This page records a search for the share of Se replaced by Te at which the lattice parameter a of In2Cu2Se3S (C2) comes to 13.19 Å, with a tolerance of 0.03 Å. All runs use PBE in GPAW. We can run calculations at 0, 33.3, 66.7 and 100 % and at no other settings.

We start at 100 %, which gives 13.66 Å. With the first run at the end of the available range and its result too high, the search can only move one way. Next is 33.3 %, which gives 13.21 Å. The result lies within the tolerance, which ends the search after two runs.